This search looked for the share of Ge replaced by Sn that brought the maximum zone-centre vibration frequency of Ge3N4 (P6_3/m) to 820.31 cm⁻¹, with a tolerance of 7.00 cm⁻¹, using PET-MAD-S 1.6+D3(BJ) in UPET 0.3.1. Runs were possible only at the following settings: 33.3, 66.7, 83.3 and 100 %.

The first run, at 33.3 %, gave 901.23 cm⁻¹. A value that was too high came from the first run, which had used the setting at the end of the range. The search therefore continued with 83.3 % on the only side left, and this run gave 824.76 cm⁻¹. The result lay close enough to the target of 820.31 cm⁻¹, so the search stopped here.